Here the aim is to adjust the biaxial strain in the (0001) plane until the mean nearest-neighbour distance of Te (P3_121) comes within 0.0008 Å of 2.8212 Å. Each run is a calculation with r2SCAN in GPAW 26.7.0. The calculations can be carried out only at the following settings: -1, -0.5, 0, +0.5 and +1 %.

We begin at 0 % and obtain 2.8234 Å.

The result exceeds the target. With only one point, the right direction is unknown, so a second calculation follows at +0.5 %. It gives 2.8193 Å. At this stage we have tried the neighbouring settings 0 % and +0.5 %. The target of 2.8212 Å lies between their results, but neither falls within the tolerance, so the search stops here. The nearest result belongs to +0.5 % and equals 2.8193 Å. A linear estimate places the target at roughly +0.27 %.